We want the pressure at which GaCo (CsCl type) has a lattice parameter a of 2.827 Å, give or take 0.004 Å. I used vdW-DF3-opt2 in Quantum ESPRESSO to find it. The settings available to me are 0, 5, 10, 15 and 20 GPa, and nothing in between.

I started at 0 GPa. That gives 2.852 Å.

Right now the value is too high. Since pressure usually shortens the lattice parameters, I moved to 5 GPa. The value there is 2.828 Å. That is close enough to the target of 2.827 Å, and I stopped there.